Finding the pressure at which YScGaN3 (Imm2) reached a chosen density

We searched for the pressure at which YScGaN3 (Imm2) had a density of 5.69 g/cm³, allowing a deviation of 0.01 g/cm³. All runs used LAK in VASP. We restricted ourselves to 0, 2.5, 5, 7.5 and 10 GPa, because no calculations could be carried out at any other setting.

Our first run was at 0 GPa. It gave 5.54 g/cm³. We were too low at this stage. Since pressure raises the density, we moved to 5 GPa, on the side that should correct this. That run gave 5.69 g/cm³. Since this was close enough to the target of 5.69 g/cm³, no further runs were needed.